We look for the biaxial strain in the (010) plane that gives La2TiO5 (Pnma) a mean nearest-neighbour distance of 2.051 Å, within 0.001 Å, using PBEsol calculations in Quantum ESPRESSO. Runs can only be set up at the following settings: -2, -1, 0, +1 and +2 %.

A first calculation at -2 % yields 2.043 Å. So far the result is too low, and it is known that stretching a crystal usually moves its atoms apart. The search therefore continues with -1 % and obtains 2.051 Å. With this, the result is within the tolerance and we stop after two runs.